### Picking one of the crystals of space group P-4m2 by its mean nearest-neighbour distance

We go through 15 crystals of space group P-4m2 one at a time, computing the mean nearest-neighbour distance with SevenNet-l3i5 in SevenNet, until one lands within 0.030 Å of 2.175 Å. The table below gives the mean atomic mass, known in advance, for each candidate.

| candidate | mean atomic mass (u) |
|---|---|
| MnFeCo3Ni3 | 58 |
| Hf3NbO8 | 63 |
| Al2SbP | 52 |
| Zr2CuSb3 | 102 |
| Hf3Ti5N8 | 55 |
| TlNiSb2 | 127 |
| La2O3 | 65 |
| Gd2MnFeSi2 | 80 |
| NiPt2IrGe2 | 131 |
| Ti4Ni3P8 | 41 |
| Si2GeSnO8 | 31 |
| NbGa2W5 | 144 |
| Ga2O3 | 37 |
| RbMnCuN2 | 46 |
| Gd2I2NCl | 103 |

Earlier results for crystals of space group P-4m2 show that those with a higher mean atomic mass mostly have a larger mean nearest-neighbour distance. This guides the choice of candidates.

La2O3 goes first, with a mean nearest-neighbour distance of 2.420 Å.

Since the value is too high, we try Ga2O3, which has a lower mean atomic mass (37 u). Result: 2.043 Å.

Linear estimate: a mean atomic mass of about 47 u. Nearest remaining candidate: RbMnCuN2 (46 u). Result: 2.168 Å.

This is the crystal we want, and the search ends.